Picking a crystal by its quasiparticle mass enhancement among crystals of two elements

Take 16 crystals of two elements. We're looking for a quasiparticle mass enhancement of 2.3, to within 0.1. We compute one candidate at a time, with PBEsol+DMFT in w2dynamics 1.1.5 on the bands of Quantum ESPRESSO 7.5. The geometries here were relaxed with PBEsol first. These calculations used them as they were. The calculations assume a paramagnet at 600 K. First, the maximum lasting d-shell moment of each candidate. These come from earlier calculations.

| candidate | structure | max. lasting moment of a d shell (μB) |
|---|---|---|
| Ti3Sn | Pm-3n | 0.339 |
| Ni3Ge | Cu3Au type | 0.084 |
| Co5Cu3 | R-3m | 1.044 |
| NiCl3 | R-3c | 0.691 |
| Co3Cu5 | P2/m | 1.054 |
| Mn3Fe | Fm-3m | 1.599 |
| MoC | NiAs type | 0.091 |
| CoNi5 | C2/m | 1.286 |
| FeSi | P6/mmm | 0.792 |
| CoPt | P4/mmm | 1.217 |
| Nb2S5 | C2/m | 0.073 |
| VPd3 | I4/mmm | 0.935 |
| Ni2Ir7 | P-31m | 0.146 |
| CoNi2 | P-3m1 | 0.956 |
| WMo | CsCl type | 0.065 |
| Nb3Ge | Pm-3n | 0.153 |

Here is a useful trend. Among crystals of two elements, when the maximum lasting d-shell moment is larger, the quasiparticle mass enhancement is mostly larger too. Earlier results show this. We follow it.

1. Start with WMo. It comes out at 1.1.
2. The value is too low, so we move to a larger maximum lasting d-shell moment. We take CoNi2 (0.956 μB) and get 2.3.

That is close enough to 2.3. We are done after two runs.